**Selecting from crystals of four elements by minimum direct gap**

This workflow searches 9 crystals of four elements for one whose minimum direct gap equals 3.47 eV to within 0.20 eV, calculating candidates one after another with HSE06 in VASP 6.6.1. The geometries entering the workflow had already been relaxed using PBE, not the method of the property calculations.

For all candidates the mean atomic mass is known in advance, as the following table shows.

| candidate | mean atomic mass (u) |
|---|---|
| LiGaSeS (I2_12_12_1) | 47 |
| Li8SiGeO8 (Amm2) | 16 |
| NaScPBr (R3m) | 45 |
| Zn2Cd2TeS3 (P3m1) | 72 |
| ZrHfPb2O6 (P4/mmm) | 78 |
| CdPbSeS (P6_3mc) | 108 |
| Zn3Hg5SeS7 (P3m1) | 94 |
| CaSc2SnO6 (R3) | 34 |
| Sc2SiGeO7 (Cm) | 28 |

Among crystals of four elements, earlier results show that those with a higher mean atomic mass mostly have a smaller minimum direct gap. This guides the choice of the next candidate. The first calculation, for Li8SiGeO8, yields 6.32 eV. This is too high, so the next candidate should have a higher mean atomic mass. The choice is LiGaSeS, whose mean atomic mass is 47 u, and it gives 3.44 eV. The result matches the target of 3.47 eV within the tolerance, so the search stops with this crystal.